We want to find the share of Mg replaced by Cd at which MgAg (CsCl type) has a lattice parameter a of 3.301 Å, within 0.001 Å. To find it, we use calculations with PET-OMAD-S, carried out in UPET. Calculations are available only at the following settings: 0, 25, 75 and 100 %.

Our starting point is 0 %, which gives 3.280 Å. Since the first run already sat at one end of the range of settings and its value was too low, the remaining candidates all lie on one side of it. Of these, 75 % comes next, and it gives 3.301 Å. The search therefore ends after two runs, since the result is within the tolerance.